We go through 12 crystals of space group Cm one at a time, computing the density with r2SCAN in VASP 6.6.1, until one lands within 0.080 g/cm³ of 5.093 g/cm³. The mean atomic mass is already known for every candidate:

```
candidate	mean atomic mass (u)
Zn2Al3InO8	32.5
Sc3AlGaN5	30.2
ZrHfSi3Ge	71.1
SiGe11	68.9
W3MoO12	52.5
Al6PN5	21.9
Cd5PbSe4S2	95.8
Ti2FeRuO6	34.9
AlGaIn4As6	83.8
Ga2SbP	73.0
ScGa3O6	35.0
Cd6Se5S	91.8
```

Among crystals of space group Cm, a higher mean atomic mass mostly goes with a higher density, according to earlier results. The search uses this to pick candidates. We start with AlGaIn4As6 and get 5.254 g/cm³. Since the value is too high, we try ZrHfSi3Ge, which has a lower mean atomic mass (71.1 u). Result: 7.009 g/cm³. ZrHfSi3Ge goes the wrong way despite its mean atomic mass. The mean atomic mass alone does not decide the outcome, and the search goes on. We need a lower value and turn to Sc3AlGaN5, with a lower mean atomic mass of 30.2 u. It returns 4.772 g/cm³. Linear estimate: a mean atomic mass of about 36.1 u. Nearest remaining candidate: ScGa3O6 (35.0 u). Result: 5.465 g/cm³. A straight line through the last two results puts the target at a mean atomic mass of about 32.4 u. Of the candidates left, Zn2Al3InO8 comes nearest (32.5 u) and gives 5.166 g/cm³. This is the crystal we want, and the search ends.